# Finding the biaxial strain in the (010) plane that gives TiSiO4 (C2) a chosen minimum direct gap

For TiSiO4 (C2), we searched for the biaxial strain in the (010) plane at which the minimum direct gap equals 3.417 eV to within 0.005 eV, using PBEsol as implemented in VASP. The setting can take only the values -1, 0, +1 and +2 %, and no other values were available for the calculations.

A first run at -1 % gives 3.520 eV. Because the first run was made at an extreme setting and its value came out too high, the search can move in one direction only. With +1 %, the result is 3.449 eV. The linear estimate based on the last two runs is about +1.9 %. At +2 %, the nearest setting available, the result is 3.417 eV. This is within the tolerance, so the search is complete.